# Finding a crystal with a given Fermi velocity among crystals of space group I-4m2

Goal: a Fermi velocity of 12.1 ×10⁵ m/s (tolerance 0.3 ×10⁵ m/s) among 14 crystals of space group I-4m2. Method: r2SCAN in the unnamed code, one candidate per run. For each candidate, the volume per atom from earlier calculations is as follows.

```
candidate  volume per atom (Å³)
PtGe                      17.02
GePb                      25.63
PdPtGe                    16.50
PdSiGe                    17.05
PdGe                      17.00
NbAl2Ni                   14.56
SiGe                      16.91
NiPtSi                    13.84
TiNbAl2                   16.46
SnBi                      30.92
ZnGaCuIr                  13.29
NbAl2Ir                   15.29
TiAl2Ag                   16.21
InNiAu2                   16.42
```

Among crystals of space group I-4m2, earlier results indicate that a larger volume per atom usually comes with a higher Fermi velocity. This tells me which candidate to try. Starting candidate: PdPtGe, result 10.0 ×10⁵ m/s. To bring the value up, I picked PdSiGe, with a larger volume per atom (17.05 Å³), and got 7.6 ×10⁵ m/s. Against the rule of thumb, PdSiGe moved away from the target. Since the volume per atom does not decide everything, I carried on. Since the value falls short of the target, I took GePb, whose volume per atom is larger at 25.63 Å³. The result was 12.0 ×10⁵ m/s. With this result inside the tolerance, I have found the crystal, after three runs.